Search among crystals that contain oxygen for a target minimum direct gap

For 11 crystals that contain oxygen, the question is which one has a minimum direct gap of 2.42 eV within 0.09 eV. Runs use PBE+D3(BJ) with Quantum ESPRESSO, one crystal at a time. The crystal structures were relaxed beforehand with PBEsol.

Known values of mean atomic mass for all candidates:

| candidate | mean atomic mass (u) |
|---|---|
| Al2GaInO6 (Cm) | 33 |
| MgZn2Be2O5 (Cm) | 25 |
| MgZnO2 (R-3m) | 30 |
| SiGeO4 (P-42_1m) | 27 |
| RbNaLi2O2 (Pmn2_1) | 26 |
| Si3GeO8 (P2/m) | 24 |
| SiO2 (C222_1) | 20 |
| GaInO3 (R3c) | 47 |
| CaZnO2 (C2/m) | 34 |
| SnSiO4 (I4_1md) | 35 |
| MgZn3O4 (Cm) | 36 |

Earlier results for crystals that contain oxygen show that those with a higher mean atomic mass mostly have a smaller minimum direct gap. This trend guides the choice of candidates, and it applies only to crystals that contain oxygen.

1. SiO2 comes first and gives 5.65 eV.
2. Above target, so a higher mean atomic mass is needed. MgZn3O4, at 36 u, gives 1.37 eV.
3. A straight line through the last two results puts the target at a mean atomic mass of about 32 u. Al2GaInO6 comes nearest among those left (33 u) and gives 2.88 eV.
4. Linear estimate: a mean atomic mass of about 34 u. The nearest remaining candidate, CaZnO2 (34 u), gives 3.02 eV.
5. Contrary to the rule of thumb, CaZnO2 moves the result away from the target, which shows that the mean atomic mass is not the only factor. The search continues. The next candidate, SnSiO4, has a higher mean atomic mass of 35 u and gives 2.46 eV.

This crystal is the one that was looked for. No further candidates are checked.